The aim is to find the strain along [010] under uniaxial stress at which the volume per atom of NiPtSi2 (Pmc2_1) reaches 13.277 Å³, within 0.008 Å³. This is determined by calculations with PBEsol in VASP. Runs can be performed at -3.6, -2.4, -1.2 and 0 %, and at no other setting.

Starting at 0 %, the calculation returns 13.326 Å³.

It is known that stretching a crystal usually gives it more volume. As the value was too high, the search moved to -1.2 %, and the result was 13.272 Å³. This is within the tolerance, and the search was stopped after two runs.